## Which biaxial strain in the (001) plane gives Si2Ge3Sn (Imm2) the mean nearest-neighbour distance we want

What biaxial strain in the (001) plane puts the mean nearest-neighbour distance of Si2Ge3Sn (Imm2) at 2.4710 Å? Within 0.0020 Å is good enough. We try settings one by one with MACE-MPA-0 in MACE 0.3.16. The choices are -2.4, -1.2, 0, +1.2 and +2.4 %. Those are the only settings we can run.

At 0 %, the result is 2.4520 Å. That's our starting point. Our value is too low. Because stretching a crystal usually moves its atoms apart, the next step is +1.2 %. It gives 2.4611 Å. Draw a straight line through the last two runs. It hits the target at about +2.5 %. The nearest setting we can use is +2.4 %. There we get 2.4714 Å. Close enough to 2.4710 Å. We can stop.